**Finding the strain along [0001] under uniaxial stress at which CdSnSb2 (P3m1) reaches a target Fermi velocity**

Calculations with PBEsol in Quantum ESPRESSO were used to determine the strain along [0001] under uniaxial stress at which CdSnSb2 (P3m1) attains a Fermi velocity of 3.800 ×10⁵ m/s, within 0.010 ×10⁵ m/s. Only the settings 0, +1, +2 and +3 % are accessible in the present set of runs.

Starting from +1 %, we obtain 3.622 ×10⁵ m/s. To establish a direction after this too-low value, we calculated at +2 %, obtaining 3.709 ×10⁵ m/s. At +3 %, the setting closest to the linear estimate of +3.0 %, the result is 3.805 ×10⁵ m/s. This lies within the tolerance, and the search for 3.800 ×10⁵ m/s ended after three runs.

The runs described above are listed below in the order in which they were performed.

| strain (%) | mean Fermi velocity (×10⁵ m/s) |
|---|---|
| 1 | 3.622 |
| 2 | 3.709 |
| 3 | 3.805 |